The search concerned 11 crystals of space group Cm that contain arsenic. A formation energy of −0.1806 eV/atom, with a tolerance of 0.0200 eV/atom, was to be found, and the candidates were calculated one at a time at the PBEsol level with CP2K. The table below gives the volume per atom of each candidate, as obtained in earlier calculations.

```
candidate       volume per atom (Å³)
Al2AsN                         16.04
Al8In2As5P5                    23.00
NbWAsP3                        15.73
Al8In2Sb2As3P5                 24.14
AlIn4SbAs4                     28.98
Ga2AsN                         16.77
In2AsN                         21.53
Al2Ga3InAs6                    24.24
Al2InSbAs2                     27.16
In6SbAs5                       29.96
In3SbAsP                       29.83
```

Earlier results for crystals of space group Cm that contain arsenic show that those with a larger volume per atom mostly have a higher formation energy. This is used to guide the choice of candidates.

1. The first candidate was Al8In2As5P5, for which a formation energy of −0.4325 eV/atom was obtained.
2. Since the last result was too low, a candidate with a larger volume per atom was taken. For In3SbAsP (29.83 Å³), −0.1308 eV/atom was obtained.
3. A linear estimate from the last two results indicated a volume per atom of about 28.70 Å³. The nearest remaining candidate, AlIn4SbAs4 (28.98 Å³), yielded −0.1887 eV/atom.

This crystal meets the tolerance and is recorded as the result of the search, which required three runs.